## Adjustment of share of Zn replaced by Mg to reach a target density in Zn3CdO4 (Pm)

For Zn3CdO4 (Pm), the share of Zn replaced by Mg is sought at which the density equals 3.95 g/cm³ within a tolerance of 0.10 g/cm³. The density is calculated with PBEsol using SIESTA. Calculations are available only at 0, 33.3, 66.7 and 100 %.

Initially, a run is made at 33.3 %. It returns 5.35 g/cm³.
Since the result exceeds the target and the direction of the dependence is not yet known, a further run follows at 66.7 %. The result there is 4.65 g/cm³.
The direction of the last step was correct, but its size was not sufficient. A run further on, at 100 %, yields 3.96 g/cm³.
This satisfies the tolerance. The search therefore ends, having required three runs in total.

For reference, all runs are collected in the table below in chronological order.

| share replaced (%) | density (g/cm³) |
|---|---|
| 33.3 | 5.35 |
| 66.7 | 4.65 |
| 100 | 3.96 |